**Density across crystals of two elements: locating a target value**

To find a crystal with a density of 2.5 g/cm³ within 0.2 g/cm³ among 14 crystals of two elements, candidates are calculated one after another with MEAM in LAMMPS 22 Jul 2025. The search can draw on the mean atomic mass, which is known for every candidate:

```
candidate     structure  mean atomic mass (u)
TiNi3          P6_3/mmc                  56.0
CoNi              Fd-3m                  58.8
Ni2Pt              Cmmm                 104.2
Co2Ni         CdI2 type                  58.9
Ni2Cu            I4/mmm                  60.3
FePd3              Pmmm                  93.8
Y3Pd4               R-3                  98.9
Co4Pd            I4/mmm                  68.4
Si7C               Amm2                  26.1
Ni2Pd         CdI2 type                  74.6
CuPd3        Cu3Au type                  95.7
Co7Pd3             P3m1                  73.2
Cu4Pt              Immm                  89.9
Al2Pt      antifluorite                  83.0
```

The choice is guided by earlier results for crystals of two elements: in these, a higher mean atomic mass mostly comes with a higher density.

For Ni2Cu, the first candidate, the result is 8.9 g/cm³.

The value is too high, which points to a lower mean atomic mass. The next candidate, Si7C at 26.1 u, gives 2.4 g/cm³.

This is the crystal sought, and the search ends.